This page tracks a search: what pressure brings the change in volume per atom of Ni3PdSi3Ge (Pm) to -6.626 %, to within 0.300 %? The calculations use PBE in CP2K. The workflow accepts only 4, 8, 12 and 16 GPa as settings, so the answer has to come from this list.

We start at 4 GPa and get -2.487 %. We begin at the edge of the range and get a value that is too high. This leaves one direction open, so we continue with 12 GPa and obtain -6.577 %. That is within the tolerance, so no further runs are needed.